The goal is a crystal with a defect formation energy of 6.2 eV, within 0.4 eV. The candidates are 11 hafnium vacancies in crystals that contain oxygen. We compute them one after another with SevenNet-l3i5 in SevenNet 0.13.0.

Previous calculations provide the outward shift of the neighbours for all candidates. The table below collects them.

<table>
<tr><th>candidate</th><th>crystal structure</th><th>defect</th><th>mean outward shift of neighbours (Å)</th></tr>
<tr><td>Hf2TiNbO8</td><td>C2/m</td><td>Hf vacancy, cell of 35 atoms</td><td>0.167</td></tr>
<tr><td>ZrHf2TiO8</td><td>Cmmm</td><td>Hf vacancy, cell of 23 atoms</td><td>0.402</td></tr>
<tr><td>Hf5N5O2</td><td>C2/m</td><td>Hf vacancy (next to 5 N and 1 O), cell of 35 atoms</td><td>0.162</td></tr>
<tr><td>HfGeO4</td><td>Cmmm</td><td>Hf vacancy, cell of 47 atoms</td><td>0.141</td></tr>
<tr><td>Hf3TiO8</td><td>I-42m</td><td>Hf vacancy (8-fold site), cell of 23 atoms</td><td>0.231</td></tr>
<tr><td>HfTiO4</td><td>Pc</td><td>Hf vacancy, cell of 23 atoms</td><td>0.245</td></tr>
<tr><td>ZrHfO4</td><td>Pc</td><td>Hf vacancy, cell of 23 atoms</td><td>0.281</td></tr>
<tr><td>Hf3SnO8</td><td>Immm</td><td>Hf vacancy (site 2 of 2), cell of 23 atoms</td><td>0.315</td></tr>
<tr><td>Hf3NbO8</td><td>Pmm2</td><td>Hf vacancy (site 1 of 2), cell of 23 atoms</td><td>0.197</td></tr>
<tr><td>HfO2</td><td>P4_2/nmc</td><td>Hf vacancy, cell of 23 atoms</td><td>0.120</td></tr>
<tr><td>HfSiO4</td><td>Cmmm</td><td>Hf vacancy, cell of 23 atoms</td><td>0.172</td></tr>
</table>

The choice of candidates follows a trend in earlier results for hafnium vacancies in crystals that contain oxygen. There, a larger outward shift of the neighbours mostly comes with a higher defect formation energy. We compute the Hf vacancy in Hf3NbO8 first and obtain 9.7 eV. The value lies above the target, so we move to a smaller outward shift of the neighbours. The Hf vacancy in HfO2 has 0.120 Å and gives 6.0 eV. With this result inside the tolerance, the search identifies this crystal and stops.